## Solution sheet: strain along [010] under uniaxial stress and the mean nearest-neighbour distance of TaVN2 (Imm2)

The target is a mean nearest-neighbour distance of 2.126 Å for TaVN2 (Imm2), within 0.002 Å. The setting to vary is the strain along [010] under uniaxial stress. Each run uses PBE in VASP. The choice of setting is limited to -4.5, -3, -1.5 and 0 %.

At -4.5 %, the first run gives 2.096 Å. The current value is too low. Physics tells us that stretching a crystal usually moves its atoms apart. This points to -1.5 %, which gives 2.116 Å.

From the last two runs, a straight line puts the target at about 0.0 %. The nearest setting is 0 %. There we get 2.127 Å. This is within the tolerance of the target value. We stop here after three runs.